The question is which of these 13 crystals of space group I4/mmm has an elastic constant C11 of 277.8 GPa, within 20.0 GPa. The elastic constant C11 is calculated with PBEsol in VASP, one candidate at a time. Here is the volume per atom of each candidate, taken from earlier calculations:

```json
[
  {"candidate": "Ta3Pd2", "volume per atom (Å³)": 16.4},
  {"candidate": "Pt2Si", "volume per atom (Å³)": 15.3},
  {"candidate": "Al3Mo", "volume per atom (Å³)": 14.9},
  {"candidate": "Zr2TaC3", "volume per atom (Å³)": 12.1},
  {"candidate": "CaCu2Si2", "volume per atom (Å³)": 15.8},
  {"candidate": "SrAg2Ge2", "volume per atom (Å³)": 20.8},
  {"candidate": "SnPb4Se2S3", "volume per atom (Å³)": 26.4},
  {"candidate": "NbNi3", "volume per atom (Å³)": 11.9},
  {"candidate": "ScCo2Si2", "volume per atom (Å³)": 13.3},
  {"candidate": "Ti2MoCN2", "volume per atom (Å³)": 9.6},
  {"candidate": "Ti2In", "volume per atom (Å³)": 18.1},
  {"candidate": "LuPd2Si2", "volume per atom (Å³)": 16.3},
  {"candidate": "K6SeS2", "volume per atom (Å³)": 34.3}
]
```

Earlier results for crystals of space group I4/mmm show that those with a larger volume per atom mostly have a lower elastic constant C11. That guides the choice of the next candidate.

Starting with NbNi3, the calculated elastic constant C11 is 323.0 GPa.

That is too high, so the next pick has a larger volume per atom: ScCo2Si2, with 13.3 Å³. It gives 270.0 GPa.

That result is within the tolerance of the target, so this is the crystal the search was after.